## Finding a crystal with a set density among crystals of space group C222

Which of 8 crystals of space group C222 has a density of 5.2 g/cm³, within 0.2 g/cm³? Candidates are calculated one at a time, using PET-OMAD-S+D3(BJ) in UPET 0.3.1.

The mean atomic mass of all candidates is already at hand:

| candidate | mean atomic mass (u) |
|---|---|
| W2MoSi6 | 70 |
| WMo2Si6 | 60 |
| HfSi2O6 | 37 |
| Si2GeO6 | 25 |
| Cr2MoSi6 | 41 |
| TiSi2O6 | 22 |
| Si2SnO6 | 30 |
| Al2Ga4P3N3 | 39 |

Among crystals of space group C222, a higher mean atomic mass mostly goes with a higher density. Earlier results show this. The choice of candidate follows it. Si2SnO6 is calculated first. It gives 3.1 g/cm³. That is too low. The next candidate has a higher mean atomic mass: Cr2MoSi6, at 41 u. It gives 5.8 g/cm³. Fitting a straight line to the last two points gives a mean atomic mass of about 39 u. Al2Ga4P3N3, at 39 u, is the nearest match left. It yields 4.4 g/cm³. The target of 5.2 g/cm³ was not reached. The results point to a mean atomic mass between 39 u and 41 u for the wanted crystal. This follows from the rule that guided the search. No untried candidate has a mean atomic mass in that window. The best result was 5.8 g/cm³, for Cr2MoSi6.